Calculations with rigid-ion Morse in LAMMPS serve to establish the biaxial strain in the (001) plane at which Mg3MnO4 (Pm-3m) attains a volume per atom of 10.011 Å³, within 0.030 Å³. The available runs are restricted to the settings -2, -1, 0, +1 and +2 %.

A first calculation at 0 % gives 9.882 Å³. As the current value is too low and stretching a crystal usually gives it more volume, the search moves to +2 %. The result there is 10.146 Å³. A linear estimate from the last two runs places the target near +1.0 %. The closest setting available, +1 %, yields 10.012 Å³. With this result the target of 10.011 Å³ is met within the tolerance, and the search ends.